Screening single layers that contain oxygen by minimum direct gap

Using PBE in GPAW, I calculate the minimum direct gap of one candidate at a time until one of 13 single layers that contain oxygen reaches 2.0 eV, within 0.1 eV.

From earlier calculations I already know the mean nearest-neighbour distance of each candidate:

```
candidate     mean nearest-neighbour distance (Å)
Ge3SnO4                                     1.974
Sr3SnO4                                     2.316
La2Bi2Se3SO2                                2.585
Mg2SnSe6O                                   2.400
WMoO4                                       2.035
WTeO                                        2.254
SrSnO2                                      2.344
LiBrO4                                      1.734
SnO2                                        2.115
CdPbO2                                      2.250
AlGaO3                                      1.864
GeSnO4                                      1.980
Bi2Te2O                                     2.824
```

I choose the next candidate using a trend from earlier results: in single layers that contain oxygen, a larger mean nearest-neighbour distance mostly comes with a smaller minimum direct gap. The first candidate is Mg2SnSe6O. Its minimum direct gap comes out as 1.6 eV. That is too low, so I turn to a crystal with a smaller mean nearest-neighbour distance: WTeO, whose mean nearest-neighbour distance is 2.254 Å. It gives 0.7 eV. The rule of thumb fails for WTeO: its result lies further from the target. So the mean nearest-neighbour distance is only part of the picture, and I keep searching. Since the value is too low, I choose a crystal with a smaller mean nearest-neighbour distance, namely AlGaO3 at 1.864 Å. Its result is 2.1 eV. So this is the crystal the search was after, and I stop here.